# Dependence of the density of states near the Fermi level of AlCo (P2_13) on biaxial strain in the (111) plane

At which biaxial strain in the (111) plane does the density of states near the Fermi level of AlCo (P2_13) come to 0.869 states/eV per atom, within 0.010 states/eV per atom? The question is addressed by calculations with PBEsol, carried out in VASP 6.6.1. Calculations are available only at 0, +1.2, +2.4 and +3.6 %, so the question can be answered only for these settings.

For the first run, at +3.6 %, the value obtained is 0.895 states/eV per atom.

Because the opening run at the extreme end of the range already produced a value above the target, the search could move in one direction only. At +2.4 % the result was 0.846 states/eV per atom. The target 0.869 states/eV per atom falls between the results for +2.4 % and +3.6 %, which are adjacent settings. Both miss the tolerance. Closest: +2.4 %, at 0.846 states/eV per atom. A straight line between the two results crosses the target near +3.0 %.